The ionisation energy of SiC (zinc blende) should come to 5.048 eV (tolerance 0.002 eV). The thickness of a hydrogen-capped film with (110) faces is varied, and each setting is calculated with PBE in GPAW. Runs can be done only at 6.2, 10.8, 15.5 and 20.1 Å.

Beginning with 10.8 Å, the value comes out at 5.072 eV.

The value is above the target. To learn the direction, 20.1 Å is tried next and gives 5.048 eV.

That is within the tolerance of the target, so the search stops here.